**Steering SrZrAl2O6 (R32) towards a target band gap through the pressure**

We set out to find which pressure gives SrZrAl2O6 (R32) a band gap of 3.65 eV, within 0.01 eV, by calculating with PBE in CP2K 2026.2. The calculations can only be run at a fixed set of settings, however: 0, 3, 6 and 12 GPa.

At 0 GPa, the starting point, the result is 3.55 eV. The search began at an extreme setting, and the result came out too low. That leaves settings on one side only. Trying 6 GPa next gives 3.60 eV.

If the last two results are joined by a straight line, the target lies at about 12.0 GPa. The nearest setting available, 12 GPa, gives 3.65 eV. That lies within the tolerance, and no further runs are needed.